**Setting the mean nearest-neighbour distance of ZrAs2 (Pnma): a search over thickness of a film with (001) faces**

Target: a mean nearest-neighbour distance of 2.68 Å for ZrAs2 (Pnma), within 0.01 Å. Variable: thickness of a film with (001) faces. Method: PET-OMat-S in UPET. Runs are available only at 4.5, 9, 13.5 and 18 Å.

The search begins at 4.5 Å, with a result of 2.64 Å. The first run used the setting at one end of the range, and its value came out too low. That leaves only the settings on one side, so 9 Å is tried next. It gives 2.66 Å. The step was in the right direction but too small. At 13.5 Å, further along, the result is 2.68 Å. The run at 13.5 Å meets the target of 2.68 Å with 2.68 Å, after three runs.